We search for the pressure that brings the mean nearest-neighbour distance of Ni3B (Pnma) to 2.0086 Å. The tolerance is 0.0010 Å. All runs use PET-OMat-S in UPET. Runs are possible only at 0, 3, 6 and 12 GPa.

We start at 0 GPa. The result is 2.0215 Å.

The current value is too high. The next setting follows from physics, because pressure usually brings the atoms closer together. We choose 6 GPa. It yields 2.0085 Å.

This is close enough to the target of 2.0086 Å. The search is complete.

Between the runs, the interpolated setting for exactly 2.0086 Å is about 5.95 GPa.